Task: among 15 crystals of space group P-43m, find one with a longitudinal speed of sound of 6.946 km/s, within 0.400 km/s. I compute one candidate at a time, using GFN1-xTB in tblite.

I start from the mean nearest-neighbour distances calculated earlier for each candidate.

| candidate | mean nearest-neighbour distance (Å) |
|---|---|
| B4AsN3 | 1.6913 |
| B4P3N | 1.8011 |
| Si3Ge5 | 2.4731 |
| GeC7 | 1.6467 |
| In3BP4 | 2.2679 |
| Ag4BrCl3 | 2.6375 |
| SiGe7 | 2.4875 |
| InB3N4 | 1.7201 |
| AlB3P4 | 2.0862 |
| Si7Sn | 2.4400 |
| Cu3AgBr4 | 2.5459 |
| Si3C5 | 1.7451 |
| Si4Ge3C | 2.2021 |
| GaAl3As4 | 2.4272 |
| In4AsN3 | 2.2992 |

My choice follows earlier results for crystals of space group P-43m, in which the longitudinal speed of sound is mostly lower where the mean nearest-neighbour distance is larger.

In3BP4 comes first. It gives 5.112 km/s. Below target. The next choice is AlB3P4, with a smaller mean nearest-neighbour distance of 2.0862 Å, giving 9.226 km/s. Linear estimate: the target lies near a mean nearest-neighbour distance of 2.1869 Å. The closest remaining candidate is Si4Ge3C (2.2021 Å), which gives 6.652 km/s. That matches 6.946 km/s, so the search ends here.